A search of crystals of space group I4mm that contain oxygen for a given maximum zone-centre phonon frequency without LO shift

The task is to find, among 13 crystals of space group I4mm that contain oxygen, one with a maximum zone-centre phonon frequency without LO shift of 711 cm⁻¹ ± 10 cm⁻¹. Candidates are calculated one after another with MACE-MPA-0 in MACE 0.3.16. For each candidate, the table lists the mean nearest-neighbour distance obtained in earlier calculations.

| candidate | mean nearest-neighbour distance (Å) |
|---|---|
| CuSnO2 | 2.12 |
| SnPb3O4 | 2.29 |
| ZrNbPb2O6 | 2.11 |
| BaMgIrO4 | 2.08 |
| Ca3HfSnO7 | 2.13 |
| Sr3HfSnO7 | 2.19 |
| BaSrRuO4 | 2.19 |
| SrTi2PbO6 | 2.04 |
| NbWO5 | 1.92 |
| Ba3HfSnO7 | 2.26 |
| ZrHfN2O | 2.05 |
| SrZnRuO4 | 1.99 |
| BaSn2PbO6 | 2.21 |

In earlier results for crystals of space group I4mm that contain oxygen, those with a larger mean nearest-neighbour distance mostly had a lower maximum zone-centre phonon frequency without LO shift. This trend is used to decide which candidate to try next. Starting with Ba3HfSnO7, the calculated maximum zone-centre phonon frequency without LO shift is 625 cm⁻¹. Because the last result falls short of the target, Sr3HfSnO7 is taken next for its smaller mean nearest-neighbour distance of 2.19 Å. Its result is 694 cm⁻¹. Since the value is too low, the next crystal should have a smaller mean nearest-neighbour distance. The choice is CuSnO2, at 2.12 Å, and it yields 466 cm⁻¹. CuSnO2 takes the value further from the target, not closer, which shows that the mean nearest-neighbour distance is only part of the picture. The search carries on. Because the last result falls short of the target, SrZnRuO4 is taken next for its smaller mean nearest-neighbour distance of 1.99 Å. Its result is 710 cm⁻¹. This crystal is the one that was looked for, so the search ends here.